Selection of a crystal with a target maximum zone-centre phonon frequency without LO shift from crystals of three elements

Calculations with PBEsol in Quantum ESPRESSO 7.5 are used to identify which of 12 crystals of three elements has a maximum zone-centre phonon frequency without LO shift of 826.7 cm⁻¹, within 40.0 cm⁻¹. The candidates are treated one at a time.

The table below gives, for each candidate, the volume per atom from earlier calculations.

\begin{tabular}{lr}
\hline
candidate & volume per atom (Å³) \\
\hline
ZnCd3Te4 (P3m1) & 32.74 \\
KMgAs (P4/nmm) & 26.27 \\
ZrHfO4 (P2\_1/c) & 12.59 \\
Hf3PbB (Pm-3m) & 19.09 \\
MgCrO4 (I4\_1/amd) & 11.23 \\
InB2N3 (P3m1) & 8.66 \\
ScNbO4 (P-4m2) & 10.40 \\
KNO2 (Cm) & 18.29 \\
TaGaC2 (P6\_3mc) & 13.13 \\
YNbO4 (Cmmm) & 13.09 \\
Hf3Ge3N8 (R3) & 13.25 \\
CuGeP2 (I-42d) & 18.32 \\
\hline
\end{tabular}

Within crystals of three elements, earlier results show a lower maximum zone-centre phonon frequency without LO shift mostly accompanying a larger volume per atom, which guides the selection.

The first crystal calculated is Hf3PbB, with the result 610.4 cm⁻¹. Since the value is too low, a candidate with a smaller volume per atom follows, namely Hf3Ge3N8 with 13.25 Å³. The calculation gives 827.2 cm⁻¹. This identifies the crystal sought, after two runs.